## Pressure as a control on the minimum direct gap of ZnS (zinc blende)

The study seeks the pressure at which ZnS (zinc blende) has a minimum direct gap of 2.226 eV, within 0.010 eV. We run WC in ABINIT 10.8.3 to find it. Runs are available at 0, 1.5, 3 and 4.5 GPa and at no other setting.

At 4.5 GPa, the first calculation yields 2.264 eV.

With the first run at an end setting already too high, the search continues in the one direction left open. It tries 3 GPa and obtains 2.197 eV.

The search ends without a suitable setting. The target of 2.226 eV lies between the results for 3 GPa and 4.5 GPa, which are neighbours, but neither falls within the tolerance. The closest is 3 GPa, with 2.197 eV, and a straight line between the two results reaches the target at about 3.6 GPa.